Finding the pressure that gives ZrTiO4 (P-4m2) a chosen lattice parameter a

For ZrTiO4 (P-4m2), we look for the pressure that gives a lattice parameter a of 3.4833 Å, accepting a deviation of 0.0020 Å. The runs are done with SIESTA at the PBE level. In this protocol, the allowed settings are fixed to 0, 2, 4, 6 and 8 GPa. Intermediate settings cannot be run.

At 0 GPa, the first calculation gives 3.5198 Å. Known from physics: pressure usually shortens the lattice parameters. With the current value too high, the search moves to 2 GPa and obtains 3.5105 Å. A straight line through the two latest points gives about 7.8 GPa. We run the nearest available setting, 8 GPa, and get 3.4840 Å. That is close enough to the target, and no further run is needed.